Target: a band gap of 2.81 eV for Ga2O3 (C2/m), within 0.01 eV. The biaxial strain in the (010) plane is varied in LAK runs with VASP. Before these calculations, the crystal structures had been relaxed with PBE. We can run at -0.5, 0, +0.5 and +1 % only.

First run at −0.5 %: 2.94 eV. Because the first run already sits at the end of the available range and its result is too high, the search continues on the one remaining side with 0 %, which yields 2.88 eV. Drawing a straight line through the last two results puts the target near +0.58 %. The closest available setting is +0.5 %, which gives 2.82 eV. The target, 2.81 eV, is reached within tolerance, so the search ends here after three runs.